Search over the share of As replaced by P for a target band gap of GaAlAs2 (Cm)

The aim of this part was to find the share of As replaced by P at which the band gap of GaAlAs2 (Cm) reached 1.456 eV, within 0.020 eV. To answer this, calculations were run with PBEsol in VASP 6.6.1. We were able to run the calculations at 0, 33.3, 66.7, 83.3 and 100 % and at no other settings.

A first run was made at 0 %. It gave 1.032 eV. With the first result too low at the outermost setting, only one direction was left to search. I then ran 66.7 %, and it gave 1.242 eV. The last step had not gone far enough, although the direction was correct. The next run, at 100 %, gave 1.447 eV. This result was close enough to the target of 1.456 eV, and the search was stopped after three runs.